Using PBEsol in Quantum ESPRESSO, we calculate the minimum optical phonon frequency of NiRuSi2 (P4/mmm) at several values of the pressure until it reaches 137.5 cm⁻¹, within 0.5 cm⁻¹. Here the available settings are 0, 1.5, 3 and 6 GPa, and results exist for no others.

At 0 GPa, the first run gives a value of 127.7 cm⁻¹.

We started at one end of the available settings, and the value there is too low. Only the settings on the opposite side can help, so the next run uses 1.5 GPa and yields 130.1 cm⁻¹.

On a straight line through the last two points, the target lies at about 6.1 GPa. The closest setting we can use is 6 GPa, and there the result is 137.4 cm⁻¹.

The search is finished after three runs, since 137.4 cm⁻¹ at 6 GPa meets the target of 137.5 cm⁻¹.